## Selecting crystals that contain vanadium by longitudinal speed of sound

For 12 crystals that contain vanadium, the question is which one has a longitudinal speed of sound of 6.37 km/s within 0.08 km/s. Runs use PET-MAD-S 1.6 with UPET 0.3.1, one crystal at a time.

The table lists the mean nearest-neighbour distance of every candidate, taken from earlier calculations.

| candidate | structure | mean nearest-neighbour distance (Å) |
|---|---|---|
| TiVSi2 | R-3m | 2.4551 |
| Ti2NbVN4 | Cmmm | 2.0996 |
| TaV2Si3C6 | P3m1 | 1.9210 |
| Ta2VCN2 | P3m1 | 2.1673 |
| VWB4 | Pmmm | 1.9251 |
| Ti3V2N5 | Immm | 2.0867 |
| TaVW2 | Pmmm | 2.7368 |
| Nb3VC2N2 | P-6m2 | 2.0845 |
| VW2Si4Ge2 | Fmmm | 2.5920 |
| VMoGe4 | Cmmm | 2.6562 |
| Ti3VSi4 | Pm | 2.4501 |
| Ta3VB4 | Cm | 2.1060 |

In earlier results for crystals that contain vanadium, those whose mean nearest-neighbour distance is larger mostly have a lower longitudinal speed of sound. The selection follows this rule, restricted to crystals that contain vanadium. Starting with TiVSi2, the calculated longitudinal speed of sound is 7.00 km/s. This is too high, so a crystal with a larger mean nearest-neighbour distance is next: VW2Si4Ge2, with 2.5920 Å. It gives 6.54 km/s. A straight line through the last two results puts the target at a mean nearest-neighbour distance of about 2.6426 Å. VMoGe4 comes nearest among those left (2.6562 Å) and gives 6.32 km/s. The search stops here, since this crystal meets the target. Total: three runs.